The Debye temperature across crystals that contain indium and how to locate a target value

The task is to find, among 11 crystals that contain indium, one whose Debye temperature is 340.85 K to within 10.00 K. Each candidate is calculated in turn with MACE-MPA-0 in MACE.

For each candidate, the mean nearest-neighbour distance is known from previous calculations. We list these values first.

\begin{tabular}{lr}
\hline
candidate & mean nearest-neighbour distance (Å) \\
\hline
La2GaInNi8 (P-6m2) & 2.54 \\
In2CS (P3m1) & 2.28 \\
YInN2 (P4/mmm) & 2.40 \\
GaInSbP (Pmm2) & 2.55 \\
Al2In2AsP3 (Pm) & 2.45 \\
ZnIn4CuO8 (F-43m) & 2.10 \\
Ga7InAs3P5 (Cm) & 2.41 \\
Al3InSe6 (Cm) & 2.46 \\
In2CuAg (Pmm2) & 2.83 \\
Zr2InSi (P6\_3/mmc) & 2.74 \\
ScInSi2O7 (C2/m) & 1.73 \\
\hline
\end{tabular}

For crystals that contain indium, earlier results give a useful rule: the mean nearest-neighbour distance and the Debye temperature mostly move in opposite directions, so a larger mean nearest-neighbour distance points to a lower Debye temperature. We let this guide the search.

1. We start with YInN2. Its Debye temperature is 500.07 K.
2. Since we are above the target, we move to a larger mean nearest-neighbour distance. The candidate is Zr2InSi (2.74 Å), and it gives 314.23 K.
3. Too low. We therefore choose GaInSbP, with a smaller mean nearest-neighbour distance of 2.55 Å, and obtain 239.04 K.
4. The result for GaInSbP moved away from the target, against the rule of thumb. So mean nearest-neighbour distance is not all that counts, and we carry on with the search. To bring the result up, we pick a crystal with a smaller mean nearest-neighbour distance, namely Ga7InAs3P5 at 2.41 Å. The calculation gives 346.95 K.

So this crystal fits the target within the tolerance, and we stop here.